### Searching films that contain aluminium for a chosen surface energy

Here the goal is a surface energy of 0.70 J/m², to within 0.03 J/m², and the candidates are 14 films that contain aluminium. Using PET-MAD-S 1.6+D3(BJ) in UPET, we calculate them one at a time.

The mean nearest-neighbour distance of every candidate is known from previous calculations. Here they are:

| candidate | crystal structure | film | mean nearest-neighbour distance (Å) |
|---|---|---|---|
| Al2Ga3InSb6(010) | Cm | 6.6 Å | 2.652 |
| AlGaO3(0001) | R-3 | 8.8 Å | 1.846 |
| VAlC2(11-20) | R3m | 9.8 Å | 1.864 |
| GaAlAs2(010) | Cm | 4.0 Å | 2.398 |
| AlGa5P6(010) | Cm | 5.8 Å | 2.323 |
| Al4GaSb5(11-20) | R3m | 8.8 Å | 2.645 |
| AlGa3As3P(11-20) | R3m | 4.0 Å | 2.363 |
| Al5SbAs3P(11-20) | R3m | 6.1 Å | 2.422 |
| Al2GaBSb2As2(010) | Cm | 10.0 Å | 2.313 |
| AlGa4P5(11-20) | R3m | 5.8 Å | 2.325 |
| AlGaInSb3(100) | Imm2 | 6.6 Å | 2.680 |
| AlGaSbP(11-20) | R3m | 6.2 Å | 2.413 |
| Al2GaInO6(10-10) | P-3m1 | 8.2 Å | 1.874 |
| Al2CS(11-20) | R3m | 3.4 Å | 1.998 |

Among films that contain aluminium, a larger mean nearest-neighbour distance has mostly gone together with a lower surface energy in earlier results. That helps decide which candidate to try. The first candidate is Al2GaInO6(10-10), with a surface energy of 1.42 J/m². The value lies above the target. A crystal with a larger mean nearest-neighbour distance should help, so AlGa3As3P(11-20) (2.363 Å) is next, giving 0.75 J/m². On a straight line through the last two results, the target falls at a mean nearest-neighbour distance of about 2.399 Å. So we try GaAlAs2(010), the closest one left at 2.398 Å, and get 0.73 J/m². With this result, the search is over: this is the crystal we wanted, found after three runs.